We look for the biaxial strain in the (010) plane at which MnFeCo3Pd3 (P2/m) has a volume per atom of 12.84 Å³, within 0.02 Å³, using PBEsol calculations in GPAW 26.7.0. Calculations are available only at the following settings: 0, +1.5, +3 and +4.5 %.

Starting at +1.5 %, the run gives 12.73 Å³. So far the result is too low. It is known that stretching a crystal usually gives it more volume. The search therefore continues with +4.5 % and obtains 12.94 Å³.

Drawing a straight line through the last two results puts the target near +3.1 %. At the nearest setting, +3 %, the result is 12.84 Å³. The result is close enough to the target of 12.84 Å³, and the search stops here.